The task: among 12 crystals of space group P-62m that contain tellurium, find one whose formation energy is −0.268 eV/atom, within 0.030 eV/atom. We run PET-OMat-S in UPET 0.3.1 for one crystal at a time. Here is the mean nearest-neighbour distance of each candidate, as found in earlier calculations.

\begin{tabular}{lr}
\hline
candidate & mean nearest-neighbour distance (Å) \\
\hline
Hf5TiTe6 & 2.870 \\
K5AgTe3 & 3.180 \\
Zr6TeSe5 & 2.755 \\
Zr6GaTe2 & 2.871 \\
HfTiTe2 & 2.850 \\
Zr12MnNiTe4 & 2.817 \\
Sc6GaTe2 & 2.894 \\
Lu3Te3N & 2.532 \\
Sc3Te3N & 2.442 \\
Na5AgTe3 & 2.957 \\
Lu3Sc5Te & 3.119 \\
Y3Te3N & 2.586 \\
\hline
\end{tabular}

Earlier results for crystals of space group P-62m that contain tellurium show that those with a larger mean nearest-neighbour distance mostly have a higher formation energy. We use this to guide the choice.

1. Our first calculation is for Y3Te3N. It gives −1.434 eV/atom.
2. We are below the target. So we look for a larger mean nearest-neighbour distance. Lu3Sc5Te, at 3.119 Å, gives −0.266 eV/atom.

The search is over after two runs: this crystal is the one we were looking for.